At which pressure does the mean nearest-neighbour distance of SiO2 (P3_121) reach 1.606 Å, within 0.001 Å? We answer this with PBE calculations in VASP. Keep in mind that runs are possible only at 0, 5, 10 and 20 GPa.

The first run, at 0 GPa, gives 1.625 Å.

So far the result is too high. We know that pressure usually brings the atoms closer together, and this tells us which side to move to. The next setting is 10 GPa, and it gives 1.615 Å.

A straight line through the last two runs reaches the target at about 19.0 GPa. The nearest setting available is 20 GPa, and it gives 1.606 Å.

Since this lies within the tolerance, we stop here.